At what share of Se replaced by Te does the volume per atom of Zn4Se3S (P-43m) come to 22.8 Å³, within a tolerance of 0.2 Å³? This is settled by calculations at the PBEsol level in VASP. Calculations are, however, available only at 0, 33.3, 66.7 and 100 %, so the answer must be drawn from these settings alone.

The calculation at 100 % returns 25.6 Å³.

At the extreme setting tried first, the value came out too high. This leaves only the settings on one side of it, and of these 66.7 % is the next to be tried, yielding 24.2 Å³.

A straight line through the last two runs reaches the target at about 33 %. The nearest available setting is 33.3 %, which gives 22.9 Å³.

With the target met to within the tolerance, nothing further is required.